### Matching a required density within crystals of space group P-62m

A density of 3.7 g/cm³, to within 0.3 g/cm³, is sought among 10 crystals of space group P-62m. One candidate at a time is calculated with SevenNet-0 in SevenNet.

Each candidate is listed with its mean atomic mass, which is known beforehand.

| candidate | mean atomic mass (u) |
|---|---|
| Sc8Te | 54.14 |
| Zr6NiTe2 | 95.69 |
| CeCdPd | 119.65 |
| Pt2Ge | 154.26 |
| Ti6Si2B | 39.35 |
| FeCo2MoP2 | 55.27 |
| Mg2SnF6 | 31.26 |
| Ni2P | 49.45 |
| HfCoB | 82.74 |
| Zr3Ga2Cu4 | 74.14 |

Among crystals of space group P-62m, those with a higher mean atomic mass have mostly been found to have a higher density as well. The choice is guided accordingly.

The first crystal calculated is Ti6Si2B, with a density of 4.4 g/cm³.

Since the result is too high, a lower mean atomic mass is required. The candidate Mg2SnF6 (31.26 u) gives 3.7 g/cm³.

The target, 3.7 g/cm³, is met by this crystal, which is therefore the one sought.